To find the shear strain between [110] and [001] at which In2CdSe4 (P-42m) attains a band gap of 0.59 eV, within 0.01 eV, we performed a series of LDA calculations with FLEUR. The structures entering the calculations were taken from an earlier relaxation with PBEsol. Since runs are possible only at 0, +2.25, +4.5 and +6.75 %, the answer is restricted to these values.

Starting at 0 %, we obtain 0.76 eV. With the first run at the edge of the range giving too high a value, the search could continue in one direction only, and the run at +2.25 % then gave 0.73 eV. The direction of the last step was correct, but its size was insufficient. A run further along, at +4.5 %, gives 0.66 eV. From a linear estimate through the previous two runs, the target should lie at about +6.8 %. The closest setting that can be used is +6.75 %, and it gives 0.59 eV. This is close enough to the target of 0.59 eV to fall within the tolerance, which ended the search.